Finding the biaxial strain in the (0001) plane that gives HfSe2 (CdI2 type) a set band gap

Goal: a band gap of 1.448 eV ± 0.010 eV for HfSe2 (CdI2 type), by varying the biaxial strain in the (0001) plane. Calculations: B3PW91, PySCF 2.15.1. The geometries come from an earlier relaxation with PBE+D3(BJ). The available settings are -1.6, -0.8, 0, +0.8 and +1.6 %, and no others.

Start at 0 %, which gives 1.408 eV. This is too low. To find the direction, a second run at -1.6 % gives 1.167 eV. The last step led away from the target. The other side, at +1.6 %, gives 1.476 eV. Between 0 % and +1.6 % the target is crossed. At +0.8 %: 1.443 eV. This lies within the tolerance. Done after four runs.